For KAlTeS (Pmm2), which pressure gives a mean nearest-neighbour distance of 2.5178 Å, to within 0.0040 Å? Calculations with PET-OMat-S, run in UPET 0.3.1, will tell us. Calculations are possible at 0, 1.5, 3 and 4.5 GPa, but not at any setting in between.

At 0 GPa, the first calculation gives 2.6001 Å. Our value is too high. It is known that pressure usually brings the atoms closer together, so the search continues with 1.5 GPa. This gives 2.5676 Å. A linear estimate from the last two runs puts the target at about 3.8 GPa. The nearest setting we can use is 4.5 GPa, giving 2.5167 Å. As this falls within the tolerance, we stop the search, having made three runs in total.